The aim is to find the pressure at which GeSn5C4 (R3m) has a mean nearest-neighbour distance of 2.227 Å, to within 0.003 Å. Calculations were carried out with AM05 in SIESTA. Only the following settings can be computed: 0, 2.5, 5 and 10 GPa.

The first run, at 0 GPa, gives 2.251 Å. So far the value is too high. It is known that pressure usually brings the atoms closer together. The search therefore continues with 5 GPa, and the result is 2.215 Å.

A straight line through the last two runs reaches the target at about 3.3 GPa. The nearest available setting, 2.5 GPa, gives 2.228 Å. As this lies within the tolerance around the target value, 2.227 Å, the search stops here after three runs.